This section determines, by PBE calculations in GPAW 26.7.0, the biaxial strain in the (001) plane that brings the band gap of SrO (rock salt) to 3.338 eV with a tolerance of 0.006 eV. Only the settings -3, -2, -1 and 0 % are available for these runs.

At 0 %, the starting point, the result is 3.374 eV.

Next is -1 %, which gives 3.336 eV. It was chosen because the first run, at an extreme of the range, gave a value above the target, so only one side of the range was left to search. This falls within tolerance, so the search is complete after two runs.